Let me now determine at which biaxial strain in the (001) plane the mean nearest-neighbour distance of Si (diamond) equals 2.3420 Å to within 0.0010 Å. I calculate it with Stillinger-Weber, running LAMMPS. My calculations are limited to the following settings: -1.2, 0, +1.2 and +2.4 %.

Starting at +2.4 %, I find 2.3708 Å. Since the value is too high and stretching a crystal usually moves its atoms apart, I shift to 0 %. The result there is 2.3517 Å. If the value changed linearly, the target would be reached at about -1.2 %. The closest available setting is -1.2 %. It gives 2.3425 Å. The result lies within the tolerance of the target, so I am done after three runs.